We want a linear thermal expansion coefficient at 300 K of 1.35 ×10⁻⁶/K for AlN (wurtzite), within 0.02 ×10⁻⁶/K. The setting to change is the pressure. All runs are PET-OMAD-S calculations in UPET. We can only run the calculation at 0, 5, 10, 15 and 20 GPa. No other settings are available.

We begin with 0 GPa and obtain 3.37 ×10⁻⁶/K. The first setting lies at the end of the range. Its value is too high. So the search continues on the one side that is left, with 10 GPa. This gives 1.77 ×10⁻⁶/K. The last step went the right way, but not far enough. So we go on to 20 GPa. It gives 1.31 ×10⁻⁶/K. The runs at 10 GPa and 20 GPa bracket the target. The next run is at 15 GPa, in between. The result is 1.35 ×10⁻⁶/K. This meets the target. The search is over after four runs.